Using PBE+D3(BJ) in GPAW 26.7.0, we look for the pressure at which the volume per atom of CdCu2SnO4 (P-3m1) comes to 12.68 Å³, with a tolerance of 0.03 Å³. For this question, the available settings are 0, 1, 2 and 3 GPa, and we cannot compute any values in between.

At 0 GPa, our first run yields 12.92 Å³.

So far the result is too high. We know that pressure lowers the volume per atom. This points to 1 GPa, which yields 12.68 Å³.

The result falls within the tolerance, so no further run is needed.